Aim of this series: pick out, from 16 crystals that contain gallium, a crystal with an effective electron mass of 0.250 mₑ within 0.020 mₑ, calculating one candidate at a time with rev-vdW-DF2 in VASP 6.6.1. The calculations started from structures already relaxed with PBEsol.

Known from previous calculations, the band gap of the candidates was as follows.

\begin{tabular}{lrr}
\hline
candidate & structure & band gap (eV) \\
\hline
Al2Ga2Se3S3 & Cm & 0.815 \\
MgGa2TeSe3 & P1 & 1.611 \\
MgGa2Te2Se2 & C2 & 1.443 \\
MgGa2Se4 & I-4 & 1.873 \\
GaInC3N6 & R3c & 2.046 \\
Ga2S3 & Cc & 1.782 \\
Lu4ScAl2GaO12 & R3 & 3.891 \\
Al2Ga2Se5S & Cm & 0.727 \\
YGa3In2N6 & P31m & 1.052 \\
Ga2CS & R3m & 0.858 \\
AlGaSeS2 & Cm & 1.086 \\
Y2Ga3InN6 & P31m & 0.970 \\
Ga3AlAs4 & I-42m & 0.661 \\
Sc2GaInO6 & P-3m1 & 2.211 \\
Al2GaN3 & I4/mmm & 2.551 \\
MgGa2Te4 & I-4 & 1.324 \\
\hline
\end{tabular}

Earlier results for crystals that contain gallium showed that those with a larger band gap mostly had a larger effective electron mass. This guided the choice of candidates.

Started with Lu4ScAl2GaO12, which gave 0.446 mₑ. Above target, so the search went to Al2GaN3, whose band gap of 2.551 eV is smaller. Result: 0.470 mₑ. The result for Al2GaN3 moved away from the target, against the rule of thumb, so the band gap was not all that counted. The search went on. To bring the value down toward the target, a smaller band gap was tried: Ga2S3, at 1.782 eV, which gave 0.236 mₑ. The value fell within the tolerance, so the search ended with this crystal.